The search determines the pressure at which the volume per atom of KF (rock salt) reaches 16.7 Å³ to within 0.2 Å³, using PET-OMAD-S calculations in UPET 0.3.1. The runs are restricted to 0, 3, 6 and 9 GPa.

The first run, at 6 GPa, gives 16.4 Å³.

With the current value too low, the search moves to 3 GPa, because pressure lowers the volume per atom. This setting gives 17.3 Å³. Between the neighbouring settings 3 GPa and 6 GPa, the result passes 16.7 Å³, but neither setting comes within the tolerance. 6 GPa comes closest, with 16.4 Å³. A linear estimate puts the target at about 5.0 GPa.